The task is to determine the biaxial strain in the (100) plane at which the density of ZnSnO3 (C2/m) reaches 5.86 g/cm³, within 0.01 g/cm³. This is addressed by calculations with PBE in CP2K. Only the following settings can be evaluated: -0.8, 0, +0.8 and +1.6 %.

The first run, at +0.8 %, gives 5.90 g/cm³. At this stage the result is too high. It is known that stretching a crystal usually lowers its density. The search therefore moves to +1.6 %, where the value is 5.86 g/cm³. This meets the tolerance, and the search is complete after two runs.